## Screening films that contain oxygen for a target electron affinity

Target: an electron affinity of 5.57 eV within 0.10 eV, among 13 films that contain oxygen. Each candidate is calculated in turn with PBE in VASP 6.6.1. The crystal structures were relaxed beforehand with PBEsol.

The band gap of each candidate is known from earlier calculations:

| candidate | crystal structure | film | band gap (eV) |
|---|---|---|---|
| LiNbO3(11-20) | R3c | 5.1 Å | 3.55 |
| MgV2O6(110) | C2/m | 9.8 Å | 2.49 |
| GeO2(101) | rutile | 7.3 Å | 1.82 |
| HfSnO4(010) | – | 10 Å, O at the surface | 1.41 |
| AlHO2(010) | Pnma | 4.3 Å | 3.91 |
| HfO2(100) | P4_2/nmc | 3.6 Å | 3.88 |
| TaAlO4(010) | Pbcn | 11.3 Å | 3.41 |
| La2ScAlO6(11-20) | R-3 | 11.1 Å | 3.82 |
| Mg2P2O7(110) | C2/m | 10.0 Å | 4.95 |
| MgGeO3(100) | C2/m | 12.4 Å | 2.97 |
| Mg3Zn2O5(110) | I4/mmm | 8.5 Å | 2.18 |
| LaCuO2(11-20) | R-3m | 9.5 Å | 1.90 |
| TiSiO4(100) | Cmmm | 9.4 Å | 0.73 |

Earlier results for films that contain oxygen show that a larger band gap mostly goes with a smaller electron affinity. This guides the choice among the candidates. The search starts with AlHO2(010), whose electron affinity comes out as 4.58 eV. To bring the value up, TaAlO4(010) with a smaller band gap (3.41 eV) is calculated next: 3.63 eV. With TaAlO4(010), the result moves away from the target despite its band gap. The search proceeds. To bring the value up, LaCuO2(11-20) with a smaller band gap (1.90 eV) is calculated next: 1.51 eV. The result for LaCuO2(11-20) moved away from the target, against the rule of thumb, so band gap is not all that counts. The search goes on. To bring the value up, TiSiO4(100) with a smaller band gap (0.73 eV) is calculated next: 6.72 eV. By a straight line through the last two results, the target lies at a band gap of about 0.99 eV. HfSnO4(010) (1.41 eV) is nearest and yields 5.53 eV. With the result inside the tolerance of the target, this crystal is the one sought. The search took five runs.